**Shear strain between [100] and [001] needed to reach a target mean nearest-neighbour distance in TaSi2 (Fddd)**

Using SevenNet-0 in SevenNet, we determine at which shear strain between [100] and [001] the mean nearest-neighbour distance of TaSi2 (Fddd) comes to 2.5961 Å, within 0.0010 Å. The runs were limited to 0, +2.25, +4.5 and +6.75 %, and any answer has to be chosen from among these settings.

The first run, at +6.75 %, gives 2.5682 Å. Run one used an extreme setting and fell short of the target. With only one direction left to try, +4.5 % came next and gave 2.5837 Å.

A straight line through the last two runs reaches the target at about +2.7 %. The nearest available setting is +2.25 %, which gives 2.5909 Å. The last two results, joined by a straight line, reach the target at about +0.6 %. Taking the nearest available setting, 0 %, gives 2.5962 Å. This meets the target within the tolerance, and the search stops after four runs.